The target was a density of 8.341 g/cm³, within 0.030 g/cm³, for Li2AuGe (F-43m), to be reached by choosing the pressure. The calculations were done with PBEsol in VASP 6.6.1. The settings open to the runs were limited to 0, 1.5, 3 and 4.5 GPa.

The first run, at 0 GPa, gave 8.114 g/cm³. The last value was too low. The next setting, 1.5 GPa, was taken from the side indicated by the fact that pressure raises the density, and the run gave 8.278 g/cm³. The last step went the right way but not far enough, so the next run was at 4.5 GPa, further on. It gave 8.571 g/cm³. The target was enclosed by the results at 1.5 GPa and 4.5 GPa, and 3 GPa, lying between them, came next. The value there was 8.429 g/cm³. Since 1.5 GPa and 3 GPa are neighbouring settings and their results enclosed 8.341 g/cm³, no further runs were possible. Neither was within the tolerance. The closest value, 8.278 g/cm³, came from 1.5 GPa, and a straight line between the two results reached the target at about 2.1 GPa.

Every run mentioned above appears in the table below, in the order it was made.

```
pressure (GPa)  density (g/cm³)
0                         8.114
1.5                       8.278
4.5                       8.571
3                         8.429
```